## Picking a crystal with a set net spin moment per atom from crystals of three elements

Which of these 13 crystals of three elements has a net spin moment per atom of 0.47 μB, give or take 0.04 μB? One candidate at a time, LDA calculations in SIESTA answer that. The crystal structures had been relaxed with rVV10 before these calculations.

Here is the density of states near the Fermi level for each candidate, taken from earlier calculations:

\begin{tabular}{lr}
\hline
candidate & DOS within 0.2 eV of the Fermi level (states/eV per atom) \\
\hline
MnPSe3 (C2/m) & 0.29 \\
Pt2MoS6 (C2/m) & 0.50 \\
IrMoSe4 (P2/m) & 0.81 \\
RuPBr (P-6m2) & 1.77 \\
CrPS3 (C2/m) & 0.37 \\
CoPd5I2 (I4/mmm) & 1.40 \\
Zr2MoSe6 (C2/m) & 0.66 \\
VPt2S6 (C2/m) & 0.48 \\
V2Pb2Te5 (P-3m1) & 0.83 \\
Mn2Pb2Te5 (P-3m1) & 0.36 \\
Cr2Pb2Te5 (P-3m1) & 0.32 \\
MoSn2Se6 (C2/m) & 0.64 \\
CoPS3 (C2/m) & 0.63 \\
\hline
\end{tabular}

The choice is guided by a trend seen in earlier results for crystals of three elements: a higher density of states near the Fermi level mostly goes with a smaller net spin moment per atom.

1. The first candidate is MnPSe3, and its net spin moment per atom comes out as 0.97 μB.
2. Too high. Moving to a higher density of states near the Fermi level, the next candidate is V2Pb2Te5 at 0.83 states/eV per atom, giving 0.46 μB.

It falls within the tolerance, so the crystal has been found.